# Finding the biaxial strain in the (10-10) plane at which Ga3AlN4 (P3m1) reaches a target minimum direct gap

At which biaxial strain in the (10-10) plane does the minimum direct gap of Ga3AlN4 (P3m1) come to 2.56 eV, within 0.01 eV? This was determined from BLYP+D3 calculations in SIESTA. For the geometries, we relied on an earlier relaxation with PBEsol. Within this study, runs can be made at -0.5, 0, +0.5 and +1 % and at no other setting.

Our initial setting of 0 % gives 2.52 eV. This is too low. Since one run does not show which direction to take, a second run was made at −0.5 %, giving 2.56 eV. No further settings were tried, as this value falls within the tolerance. The search thus required two runs.